**Searching crystals that contain silver for a wanted product of resistivity and mean free path**

Among 14 crystals that contain silver, we look for one that reaches a product of resistivity and mean free path of 14.175 ×10⁻¹⁶ Ω m², within 0.200 ×10⁻¹⁶ Ω m², calculating each candidate with r2SCAN in the unnamed code. We know the volume per atom of each candidate from earlier calculations, and the table shows these values.

| candidate | structure | volume per atom (Å³) |
|---|---|---|
| Cu2AgIr | P3m1 | 13.766 |
| Sc3AgN | Pm-3m | 17.274 |
| Ag2AuSb | P3m1 | 19.950 |
| In2AgAu2 | P-3m1 | 21.214 |
| AlCuAg2 | I-4m2 | 15.113 |
| CdAg | CsCl type | 18.688 |
| InAg3 | Cu3Au type | 18.367 |
| Cu2AgSb | P-6m2 | 17.826 |
| Cu2Ag | cubic Laves | 13.545 |
| AgPt | P4/nmm | 16.122 |
| AgW3 | Cmmm | 16.178 |
| TiAgIrRu | P3m1 | 15.209 |
| AgPt | WC type | 16.073 |
| AgMo | Pmma | 16.220 |

The choice follows a trend from earlier results for crystals that contain silver: those with a larger volume per atom mostly have a larger product of resistivity and mean free path.

A first calculation for AlCuAg2 yields 8.501 ×10⁻¹⁶ Ω m².

A larger volume per atom should raise the value, so we try In2AgAu2 (21.214 Å³) and find 15.058 ×10⁻¹⁶ Ω m².

Joining the last two results by a straight line, we expect the target at a volume per atom of about 20.392 Å³. Ag2AuSb, at 19.950 Å³, lies nearest and gives 9.596 ×10⁻¹⁶ Ω m².

The results collected so far and the rule behind the search point to a volume per atom between 19.950 Å³ and 21.214 Å³. The untried candidates do not reach into this window, so the search closes without a find. Of the crystals computed, In2AgAu2 comes closest, with 15.058 ×10⁻¹⁶ Ω m².